The target is a change in volume per atom of 0.678 %, with a tolerance of 0.100 %. The candidates are 8 point defects in crystals that contain selenium. The change in volume per atom comes from PBE+D3(BJ) calculations in GPAW 26.7.0, one crystal at a time. The distances to the site's neighbours of the candidates come from earlier calculations. They are as follows.

| candidate | crystal structure | defect | mean distance to neighbours (Å) |
|---|---|---|---|
| TaWMo2Se8 | P-6m2 | 16.7% Sb | 2.74 |
| Ga2In2SeS3 | P3m1 | Br-doped, cell of 32 atoms | 2.78 |
| ZrSe2 | CdI2 type | I-doped, cell of 27 atoms | 2.97 |
| ZrHfSe4 | P-3m1 | Cl-doped, cell of 36 atoms | 2.69 |
| Se | P3_121 | 5.56% Br | 2.72 |
| Mo4Te4Se3S | P3m1 | Bi-doped, cell of 36 atoms | 2.88 |
| Sn4Se3S5 | Cm | I-doped, cell of 24 atoms | 3.03 |
| HfSnSeS3 | P3m1 | Br-doped, cell of 24 atoms | 2.78 |

Within point defects in crystals that contain selenium, the change in volume per atom is mostly larger where the distance to the site's neighbours is larger. Earlier results show this trend. It guides which candidate comes next.

Br-doped Ga2In2SeS3 is calculated first. It gives 0.956 %.

This is too high. A crystal with a smaller distance to the site's neighbours is next: Se with 5.56% Br, with 2.72 Å. It gives 0.624 %.

This crystal is the match. The search took two runs.